**Adjusting the strain along [110] under uniaxial stress to set the uniaxial stress of HfTiN2 (P4/mmm)**

The aim was to find the strain along [110] under uniaxial stress that brings the uniaxial stress of HfTiN2 (P4/mmm) to 8.288 GPa, within a tolerance of 0.900 GPa, on the basis of r2SCAN calculations carried out in VASP. Runs can be carried out only at -1.6, -0.8, +0.8 and +1.6 %, with no intermediate settings.

A first calculation at -0.8 % gives a value of -4.916 GPa. With the current value too low, the choice of the next setting follows from the fact that more stretching needs more tensile stress. Accordingly, +0.8 % is calculated next and yields 4.502 GPa.

According to a linear estimate from the last two runs, the target is reached at about +1.44 %. At +1.6 %, the closest available setting, we find 8.597 GPa. The value is within the tolerance, which ends the search.